This search finds the strain along [0001] under uniaxial stress for which the volume per atom of AlInO3 (R32) equals 11.024 Å³ within 0.007 Å³. Calculations: optB88-vdW, SIESTA. Calculations exist for 0, +0.75, +1.5 and +2.25 % and for no other settings.

We start at +1.5 %. The result is 11.071 Å³. So far the result is too high. We know that stretching a crystal usually gives it more volume. This points to +0.75 %, which gives 11.025 Å³. That matches 11.024 Å³ within the tolerance, and the search is done.